The search covers 8 crystals that contain aluminium and seeks an effective hole mass of 1.086 mₑ, within 0.030 mₑ, using PBEsol in VASP 6.6.1 for one candidate after another. The table below lists the band gap for each candidate, taken from earlier calculations.

```
candidate,structure,band gap (eV)
Al2In2SbAs3,C2,0.458
Al3In5As4P4,Cm,0.629
MgAl2S4,spinel,2.430
ZrHfAl4O10,Amm2,4.841
Al2Ga3N5,I-4m2,2.548
AlGa2BN4,R3m,2.817
AlInBN3,P2_1,2.323
Al3Ga3Sb2As3P,P31m,0.888
```

In earlier results for crystals that contain aluminium, the effective hole mass is mostly larger when the band gap is larger. The candidates are chosen with this in mind.

A calculation for MgAl2S4, the first candidate, gives an effective hole mass of 0.802 mₑ. Too low. A candidate with a larger band gap follows, namely AlGa2BN4 at 2.817 eV, and yields 0.543 mₑ. AlGa2BN4 moves the result away from the target, which shows that the band gap alone does not decide the outcome. Since the value lies below the target, the search picks ZrHfAl4O10, whose band gap of 4.841 eV is larger. It gives 1.094 mₑ. With this match, the search concludes after three runs.